Biaxial strain in the (001) plane as a control on the minimum optical phonon frequency of Si (diamond)

Which biaxial strain in the (001) plane gives Si (diamond) a minimum optical phonon frequency of 504.83 cm⁻¹, within 1.00 cm⁻¹, is the question here, and calculations with LDA in CP2K 2026.2 settle it. We restrict the runs to -2, -1, +1 and +2 %, and no intermediate settings are computed.

The search starts at −2 %, where the result is 530.07 cm⁻¹. With the first run at the edge of the range and its value too high, every remaining candidate lies on one side. The search turns to +1 % and obtains 512.31 cm⁻¹. Drawing a straight line through the two latest results puts the target near +2.3 %. At +2 %, the closest setting on offer, the result is 504.94 cm⁻¹. This meets the target of 504.83 cm⁻¹ within the tolerance, so no further runs are needed.